# Tuning the density of Ge2Sn2Te3Se (Cm) through the strain along [001] under uniaxial stress

The aim of this part of the work was to locate the strain along [001] under uniaxial stress for which the density of Ge2Sn2Te3Se (Cm) equals 6.04 g/cm³ within a tolerance of 0.01 g/cm³. The calculations were carried out with PET-MAD-S 1.6 in UPET. Since runs are possible only at -3, -2, -1 and 0 %, the answer is restricted to these values.

An initial calculation at 0 % yields 5.93 g/cm³. It is known that stretching a crystal usually lowers its density. As the current result was too low, this pointed to -1 % as the next setting, and the run there gave 5.97 g/cm³. From a linear estimate through the previous two runs, the target should lie at about -2.8 %. The closest setting that can be used is -3 %, and it gives 6.04 g/cm³. This is close enough to the target of 6.04 g/cm³ to fall within the tolerance, which ended the search.